Using PBE in VASP 6.6.1, the maximum atomic spin moment is calculated for one candidate after another, in order to find which of 14 crystals of space group P4/mmm that contain cadmium reaches 3.23 μB within 0.10 μB. Earlier calculations give the following values of mean nearest-neighbour distance for the candidates.

| candidate | mean nearest-neighbour distance (Å) |
|---|---|
| NaEuCd2 | 3.306 |
| MnCdPb2O4 | 2.198 |
| Mn2CdNi | 2.634 |
| MnCd2Cu | 2.804 |
| MnCd3O4 | 2.353 |
| Mg6CdFeO8 | 2.121 |
| VCdSO2 | 2.161 |
| Mn6GaCdC2 | 2.096 |
| TiMnCd2O6 | 2.047 |
| Mn2ZnCd | 2.704 |
| MnCd3 | 2.998 |
| CdNiO2 | 2.272 |
| MnCdO2 | 2.325 |
| MnCdTe2 | 2.986 |

Earlier results for crystals of space group P4/mmm that contain cadmium show that those with a larger mean nearest-neighbour distance mostly have a larger maximum atomic spin moment. This guides the choice of candidates.

1. Starting with MnCd3, the calculated maximum atomic spin moment is 3.69 μB.
2. To lower the result, the search moves to a smaller mean nearest-neighbour distance: MnCdTe2, with 2.986 Å, gives 4.30 μB.
3. The rule of thumb fails for MnCdTe2, whose result moved away from the target. The mean nearest-neighbour distance is thus not decisive on its own, and further candidates are calculated. To lower the result, the search moves to a smaller mean nearest-neighbour distance: Mn2ZnCd, with 2.704 Å, gives 3.28 μB.

As this agrees with the target value of 3.23 μB within the tolerance, this crystal is the one sought.